A crystal with a given maximum zone-centre phonon frequency without LO shift among crystals that contain palladium

The aim is to find, among 12 crystals that contain palladium, one with a maximum zone-centre phonon frequency without LO shift of 408.91 cm⁻¹ ± 8.00 cm⁻¹. Candidates are calculated one by one with MACE-MPA-0 in MACE 0.3.16. Earlier calculations provide the mean nearest-neighbour distance for all candidates. They are listed here.

| candidate | mean nearest-neighbour distance (Å) |
|---|---|
| Pd3PtSi2Ge2 (Amm2) | 2.52 |
| Ni3Pd3Sb2 (I-4m2) | 2.68 |
| CoPdSi2 (P2_1/m) | 2.32 |
| PdPtRu2Si2 (P-6m2) | 2.51 |
| Ag3Pd (I4/mmm) | 2.89 |
| Ni2Pd (Immm) | 2.56 |
| Fe2Ni6Pd3Pt (Pmm2) | 2.57 |
| Au3Pd (Cu3Au type) | 2.91 |
| Ag4Pd (Ccce) | 2.73 |
| BaPdS2O (Cmcm) | 2.21 |
| Co4Pd (I4/mmm) | 2.48 |
| AgPd2Sn (F-43m) | 2.83 |

For crystals that contain palladium, a larger mean nearest-neighbour distance mostly goes with a lower maximum zone-centre phonon frequency without LO shift. The choice of candidate follows this.

1. A first calculation on Pd3PtSi2Ge2 gives 287.77 cm⁻¹.
2. To bring the value up, a crystal with a smaller mean nearest-neighbour distance is chosen. This is BaPdS2O (2.21 Å), which gives 407.48 cm⁻¹.

BaPdS2O satisfies the target with 407.48 cm⁻¹. The search ends after two runs.